Finding the shear strain between [1-100] and [0001] at which Au (hcp) reaches a target mean nearest-neighbour distance

At what shear strain between [1-100] and [0001] is the mean nearest-neighbour distance of Au (hcp) 2.911 Å, to within 0.002 Å? We find out with MACE-MPA-0 calculations in MACE. Runs are possible only at 0, +1.8, +3.6 and +5.4 %.

At 0 %, the first result is 2.937 Å. The opening run takes an extreme setting. Its value comes out too high, so only the settings on one side stay in play. Next is +3.6 %, which gives 2.911 Å. The run at +3.6 % gives 2.911 Å, close enough to 2.911 Å. That ends the search after two runs.